**Screening crystals with the wurtzite structure for a specified minimum direct gap**

Among 12 crystals with the wurtzite structure, we seek a minimum direct gap of 9.830 eV, within 0.300 eV. Each trial is one HSE06 calculation in VASP 6.6.1. The structures had been relaxed beforehand with a different method, PBE. Each candidate's mean atomic mass is available from the start:

```
candidate  mean atomic mass (u)
GeC                          42
BeO                          13
PbS                         120
BeTe                         68
ZnSe                         72
BP                           21
SiC                          20
SnC                          65
BN                           12
ZnS                          49
BSb                          66
AlP                          29
```

Use the trend found earlier for crystals with the wurtzite structure: a higher mean atomic mass mostly means a smaller minimum direct gap.

1. First, SnC. Its minimum direct gap comes out as 1.686 eV.
2. To bring the value up, we choose a lower mean atomic mass. BN has 12 u and gives 9.888 eV.

Its value matches 9.830 eV within the tolerance, so this is the crystal looked for.